We have 11 crystals that contain gallium. We look for one with a formation energy of 0.1246 eV/atom, within 0.0300 eV/atom. Each candidate is calculated separately with PBE, using ABINIT 10.8.3.

We start from the mean atomic mass, which is known for all candidates:

```
candidate	structure	mean atomic mass (u)
AlGaInB3P3N3	P3	32
ScGaIn2N4	Cm	50
AlGa4InSb6	P3m1	96
Ga5InAs3P3	P3m1	65
GaIn3Sb2As2	R3m	101
GaBi	CsCl type	139
GaN	wurtzite	42
GaInBAs3	P3m1	70
Y3AlGa3InN8	Pm	46
AlGaIn2O6	P-6m2	42
GaBi3Br3	Pm-3m	134
```

For crystals that contain gallium, earlier results link the two properties: a higher mean atomic mass mostly comes with a higher formation energy. This tells us which candidate to try.

The first candidate is ScGaIn2N4. Its formation energy comes out as -0.4433 eV/atom. The value falls short of the target. Next is AlGa4InSb6, with a higher mean atomic mass, namely 96 u. The calculation gives -0.1321 eV/atom. A linear estimate from the last two results gives a mean atomic mass of about 134 u. Among the crystals left, GaBi3Br3 is nearest, at 134 u. There we get -0.2339 eV/atom. For GaBi3Br3 the value moved the wrong way. The rule of thumb fails here. The mean atomic mass alone does not decide the result. We continue. We are too low. A crystal with a higher mean atomic mass should help. GaBi has 139 u and gives 0.1116 eV/atom. This crystal meets the target of 0.1246 eV/atom. We stop after four runs.